Films that contain indium screened for a given electron affinity

An electron affinity of 3.503 eV, within 0.070 eV, is looked for among 13 films that contain indium. Candidates are calculated singly with HSEsol in VASP. The calculations were done on structures that had previously been relaxed with PBE. The band gap of each candidate, known from earlier calculations, is listed in the table below.

```
candidate          crystal structure                    film  band gap (eV)
YScAlInN4(010)                    Cm                   8.8 Å            2.2
In3SbP2(100)                   I-4m2                   8.8 Å            1.2
GaInAs2(11-20)                   R3m                   4.2 Å            2.2
InTe(100)                     I4/mcm                   4.3 Å            1.1
GaIn2As3(11-20)                 P3m1                  10.7 Å            1.2
In2SbAs(100)                  Pmn2_1                   6.8 Å            0.9
InP(110)                 zinc blende                   8.4 Å            1.9
Ga4InAs5(100)                   Imm2                   8.3 Å            1.7
YSc3In3Bi2N9(010)                  –  7 Å, Bi at the surface            1.2
InAs(110)                zinc blende                   6.6 Å            1.1
Sc2AlInN4(11-20)                P3m1                   6.9 Å            2.6
Al2InP2N(11-20)                 P3m1                   3.7 Å            2.8
GaInSbAs(010)                   Pmm2                  11.0 Å            0.7
```

For films that contain indium, earlier results indicate that the electron affinity is mostly smaller when the band gap is larger. This trend was applied when selecting candidates.

1. The search is started with Ga4InAs5(100). Its electron affinity is found to be 3.772 eV.
2. With the result above the target, InP(110) is calculated next, as its band gap of 1.9 eV is larger. This yields 3.805 eV.
3. The result for InP(110) moved away from the target, against the rule of thumb, so the band gap is not all that counts. The search is continued. Since the value is too high, a larger band gap is looked for. GaInAs2(11-20) (2.2 eV) is chosen and gives 3.477 eV.

The target of 3.503 eV is met within the tolerance, so this crystal is the one that was looked for.